We look for the biaxial strain in the (001) plane at which Si3GeO8 (Immm) has a volume per atom of 8.617 Å³, within 0.010 Å³, and run rigid-ion Morse calculations in LAMMPS to find it. The data set contains runs at 0, +0.75, +1.5 and +2.25 % only.

The first run, at +2.25 %, gives 8.885 Å³. The value so far is too high. Since stretching a crystal usually gives it more volume, the search moves to +1.5 %, which gives 8.796 Å³.

From a linear estimate through the last two points, the target lies near -0.01 %. We take 0 %, the nearest setting, and get 8.620 Å³. This value falls within the tolerance of the target, so the search ends here after three runs.